Among 9 films with (0001) faces, I want one whose ionisation energy is 3.403 eV, within 0.200 eV. I run PBEsol in Quantum ESPRESSO, one candidate after another.

Known band gaps of the candidates, from earlier calculations:

```
candidate      crystal structure                     film  band gap (eV)
SiO2(0001)                P3_121                    5.4 Å           3.54
Si(0001)                P6_3/mmc          9.5 Å, H-capped           0.76
ScGa3O6(0001)                  –   9 Å, Sc at the surface           2.57
Al5GaO9(0001)                  –  13 Å, Ga at the surface           4.02
RbSn3(0001)             P6_3/mmc                   10.7 Å           0.26
ScAl5O9(0001)                  –  13 Å, Sc at the surface           1.85
C(0001)                 P6_3/mmc         16.5 Å, H-capped           2.48
YGa3O6(0001)                   –    9 Å, Y at the surface           1.47
AlGaO3(0001)                 R-3                   17.7 Å           3.80
```

Previous results for films with (0001) faces link band gap and ionisation energy. Those with a larger band gap mostly have a higher ionisation energy, and I choose on that basis. I start with Si(0001). Its ionisation energy comes out at 4.582 eV. That is above the target. Next is RbSn3(0001), with a smaller band gap of 0.26 eV. Result: 3.597 eV. This crystal fits, which ends the search.